For BaCaSn2O6 (P4/mmm), we look for the biaxial strain in the (001) plane that brings the density to 6.67 g/cm³, to within 0.01 g/cm³, using LDA calculations in VASP. For this, the options are -2.4, -1.6, -0.8 and 0 %, with nothing outside that list.

First up is 0 %, giving 6.44 g/cm³.

The value so far is too low. Since stretching a crystal usually lowers its density, the next run uses -1.6 %, which gives 6.60 g/cm³.

A linear estimate from the last two runs points to about -2.30 %. The closest setting we can use is -2.4 %, and it gives 6.67 g/cm³.

That is within tolerance of the target, so the search stops here after three runs.

For reference, the runs described so far are collected below in the order in which they were made.

```
strain (%)  density (g/cm³)
0                      6.44
-1.6                   6.60
-2.4                   6.67
```